### Search over pressure for a set minimum direct gap in PbTiO3 (P4mm)

The target is a minimum direct gap of 3.86 eV for PbTiO3 (P4mm), with a tolerance of 0.04 eV. The setting varied is pressure. Each run is a PBE0 calculation in VASP 6.6.1. The crystal structures had been relaxed with PBEsol before these calculations. Runs are available only at 0, 2.5, 5, 7.5 and 10 GPa.

The first run, at 0 GPa, gives 4.23 eV. The first run sat at the edge of the available settings. It came out too high. Settings on only one side are left to try. The run with 5 GPa gives 3.70 eV.

A linear estimate from the last two runs puts the target near 3.5 GPa. The run is made at 2.5 GPa, the closest available setting. The result is 3.86 eV. This lies close enough to the target of 3.86 eV. The search stops after three runs.